### Finding a crystal with the wanted Debye temperature among crystals of space group P31m that contain phosphorus

Using PET-MAD-S 1.6 in UPET 0.3.1, we go through 10 crystals of space group P31m that contain phosphorus one by one, looking for a Debye temperature of 864.7 K within 20.0 K. For every candidate, the mean atomic mass is known in advance. Here they are:

| candidate | mean atomic mass (u) |
|---|---|
| Al6P5N | 28 |
| B6P5N | 19 |
| Al2Ga3InP3N3 | 43 |
| Al3GaIn2P6 | 47 |
| AlB5P5N | 21 |
| GaB5P6 | 26 |
| Al3Ga2InP6 | 43 |
| Al6Sb2As3P | 55 |
| Al5GaP6 | 33 |
| Al6SbAs3P2 | 48 |

In earlier results for crystals of space group P31m that contain phosphorus, the ones whose mean atomic mass is higher mostly have a Debye temperature that is lower, so the mean atomic mass is a useful guide here.

1. The search begins with Al5GaP6. Its Debye temperature is 517.5 K.
2. That is too low, so a crystal with a lower mean atomic mass is next: B6P5N, whose mean atomic mass is 19 u. It gives 1125.1 K.
3. The linear estimate from the last two results is a mean atomic mass of about 25 u. We take GaB5P6, at 26 u the nearest one left, and get 859.2 K.

So this is the one, and no further candidates need checking.